The aim is to find, among 8 crystals that contain fluorine, one with a minimum direct gap of 4.1 eV (tolerance 0.3 eV). Each candidate is calculated in turn with r2SCANh in VASP. All crystal structures had been relaxed with PBEsol before these calculations. Known values of the mean atomic mass for the candidates:

| candidate | structure | mean atomic mass (u) |
|---|---|---|
| Au4PF | P-43m | 139.64 |
| CdF2 | rutile | 50.14 |
| LiHF2 | R-3m | 11.49 |
| NaHF2 | R-3m | 15.50 |
| Au4AsF | P-43m | 146.97 |
| LiVF3 | R-3 | 22.98 |
| NaSbF6 | Fm-3m | 32.34 |
| Na2ScCuF6 | Fm-3m | 26.85 |

Following earlier results for crystals that contain fluorine, in which a higher mean atomic mass mostly came with a smaller minimum direct gap, the choice is made accordingly. The search begins with NaSbF6, at 7.0 eV. Too high. Next is CdF2, with the higher mean atomic mass of 50.14 u, giving 4.6 eV. Above the target, hence Au4PF next, whose mean atomic mass of 139.64 u is higher. Result: 1.4 eV. After three runs, the search stops without a find. Going by the results and the search rule, the mean atomic mass should be between 50.14 u and 139.64 u, and none of the remaining candidates has a value in that range. The closest was CdF2, with 4.6 eV.